The task is to find the biaxial strain in the (001) plane at which the mean nearest-neighbour distance of ZnSe (rock salt) reaches 2.5977 Å, within 0.0030 Å. We answer this with TPSS calculations in VASP. The settings we are able to run are 0, +1, +2 and +3 %, and no others.

The first run, at 0 %, gives 2.6548 Å. The first run used the setting at one end of the range, and its result was already too high. That leaves only the settings on one side, so the next run uses +2 %, which gives 2.6159 Å. Drawing a straight line through the last two results, the target lies near +2.9 %. The nearest available setting, +3 %, gives 2.5989 Å. That falls within the tolerance, so the search is finished.